You want to know what biaxial strain in the (0001) plane brings the mean nearest-neighbour distance of ZrHf2SeS5 (P3m1) to 2.549 Å, give or take 0.001 Å. I find out with PBE+D3(BJ) in GPAW. I can run the calculations at -1.5, -0.75, 0, +0.75 and +1.5 % and at no other settings.

The first run, at 0 %, gives 2.560 Å. The value so far is too high. Since stretching a crystal usually moves its atoms apart, I move to −1.5 %, which gives 2.549 Å. This meets the target 2.549 Å within the tolerance, so no further runs are needed.